## Finding the thickness of a film with (11-20) faces that gives MgZn2CdS4 (P3m1) a desired band gap

For MgZn2CdS4 (P3m1), the thickness of a film with (11-20) faces is sought at which its band gap comes to 2.435 eV, within 0.030 eV, by means of PBEsol calculations performed with the unnamed plane-wave code. Calculations are available only at 3.9, 5.9, 7.8 and 9.8 Å, so the answer can be given only in terms of these settings.

The first run, at 5.9 Å, gives 2.533 eV. This is too high, and a single run does not show in which direction the setting should move, so a second run is made at 7.8 Å, giving 2.431 eV. The run at 7.8 Å, with 2.431 eV, meets the target of 2.435 eV, and the search ends after two runs.